The question: which of 8 crystals that contain gallium has a minimum optical phonon frequency of 106.70 cm⁻¹, within 2.00 cm⁻¹? We calculate the minimum optical phonon frequency with PBE in VASP 6.6.1, one candidate at a time.

For reference, these are the bulk moduli of the candidates from earlier calculations.

| candidate | bulk modulus (GPa) |
|---|---|
| AlGaBiSb (R3m) | 41.36 |
| AlGa2As3 (P3m1) | 63.36 |
| Al2GaSb2As (P3m1) | 51.86 |
| Sc2AlGaN4 (R3m) | 208.95 |
| GaInAsP (P3m1) | 57.68 |
| Ga6AsP5 (C2) | 73.73 |
| Al4GaAsP4 (Cm) | 78.48 |
| Zn2GaNi3 (P4/mmm) | 147.81 |

Earlier results for crystals that contain gallium show that those with a higher bulk modulus mostly have a higher minimum optical phonon frequency. We use this to guide the choice. Starting with AlGaBiSb, we get 36.36 cm⁻¹. Below the target, so we choose Sc2AlGaN4, whose bulk modulus of 208.95 GPa is higher, and obtain 105.90 cm⁻¹. That does it: Sc2AlGaN4 gives 105.90 cm⁻¹, within tolerance, after two runs.